Search of crystals that contain cadmium for a specified value of shear modulus

This section describes a search among 11 crystals that contain cadmium for one whose shear modulus equals 69.7 GPa, within 0.2 GPa. Each candidate is calculated individually with PW91 in SIESTA 5.4.2. The table below lists the previously calculated mean nearest-neighbour distance for each of the candidates.

| candidate | structure | mean nearest-neighbour distance (Å) |
|---|---|---|
| MgCdTe2 | P3m1 | 2.8473 |
| HgCdTe2 | P3m1 | 2.8463 |
| CdSe | wurtzite | 2.6671 |
| CdTe | zinc blende | 2.8658 |
| MgCdAsCl | P-6m2 | 2.6827 |
| ZnCd2Te3 | I-4m2 | 2.7881 |
| Cd3TeSeS | P3m1 | 2.6563 |
| CdSe | zinc blende | 2.6681 |
| CdHgS2 | P3m1 | 2.5580 |
| Mg2ZnCdO4 | P4mm | 2.1240 |
| ZnCd2Se3 | I-4m2 | 2.5980 |

In earlier results for crystals that contain cadmium, those with a larger mean nearest-neighbour distance have mostly shown a lower shear modulus. The search makes use of this relation when selecting candidates.

Starting with CdSe (wurtzite), the result obtained is 14.9 GPa.

Being below the target, this result points to a crystal with a smaller mean nearest-neighbour distance. Mg2ZnCdO4, whose mean nearest-neighbour distance is 2.1240 Å, gives 69.7 GPa.

This is the crystal that was sought, and the search concludes here.